A search among films with (11-20) faces for a crystal with a given ionisation energy

Which of 8 films with (11-20) faces has an ionisation energy of 6.46 eV, within 0.06 eV? We calculate the ionisation energy one candidate at a time with HSEsol in the unnamed plane-wave code. The crystal structures used here had been relaxed beforehand with a different method, PBEsol. For each candidate, the band gap has already been calculated, and these values are collected in the following table.

\begin{tabular}{lrrr}
\hline
candidate & crystal structure & film & band gap (eV) \\
\hline
Lu2Tl5Bi3Te10(11-20) & – & 11 Å, Lu at the surface & 0.807 \\
GaAlN2(11-20) & R3m & 7.8 Å & 3.137 \\
InAgO2(11-20) & R-3m & 6.6 Å & 1.745 \\
GaAlP2(11-20) & R3m & 11.6 Å & 1.769 \\
YAlO3(11-20) & R-3c & 10.5 Å & 5.660 \\
Pb5TeSeS3(11-20) & R3m & 8.6 Å & 1.666 \\
Zn3Hg2S5(11-20) & R3m & 7.8 Å & 2.404 \\
Ga4Sb2AsN(11-20) & – & 8 Å, N at the surface & 0.647 \\
\hline
\end{tabular}

The choice of candidates was guided by earlier results for films with (11-20) faces, in which a larger band gap mostly came with a higher ionisation energy.

Starting with Pb5TeSeS3(11-20), the calculated ionisation energy is 5.01 eV.

The value falls short of the target, so the next candidate has a larger band gap. This is GaAlN2(11-20), with 3.137 eV, and it gives 6.43 eV.

That places it within the tolerance, and the search concludes after two runs.